Si3GeSn4 (Pm): adjusting share of Sn replaced by Sb to reach a given lattice parameter c

The task in this entry is to find the share of Sn replaced by Sb at which the lattice parameter c of Si3GeSn4 (Pm) comes to 7.48 Å, with a tolerance of 0.01 Å. I use PBE in VASP. Only the settings 0, 6.25, 12.5 and 25 % are open to calculation.

The run at 0 % comes first and gives 7.52 Å. I began at an extreme setting, and the value came out too high. That leaves the settings on a single side, and of these I take 12.5 % next. The result is 7.48 Å. The result falls inside the tolerance, and I stop the search at this point.